Among 11 single layers, one with an electron affinity of 4.10 eV, within 0.09 eV, is sought. The electron affinity is calculated for one candidate after another with r2SCAN+D3(BJ) in GPAW 26.7.0.

The table below lists the band gap of the candidates as known from earlier calculations.

| candidate | band gap (eV) |
|---|---|
| Sb2Te3 | 0.92 |
| ZrSnS4 | 0.67 |
| WS3 | 1.30 |
| Mg3ICl5 | 5.86 |
| In2S3 | 1.45 |
| Bi2S3 | 1.41 |
| Bi2Se3 | 1.22 |
| InBr3 | 3.59 |
| WSe2 | 1.70 |
| Zr2HfSe6 | 0.89 |
| InSb2S4Cl | 1.86 |

For single layers, a larger band gap has mostly been found together with a smaller electron affinity. The next candidate is chosen on this basis. For Bi2Se3, taken first, the electron affinity is found to be 4.96 eV. The result exceeds the target, and a candidate with a larger band gap is therefore chosen, namely InSb2S4Cl (1.86 eV). It yields 4.35 eV. As the value is too high, InBr3 is calculated next, its band gap being larger at 3.59 eV. The result is 4.06 eV. With this result, the search is concluded. This crystal meets the target.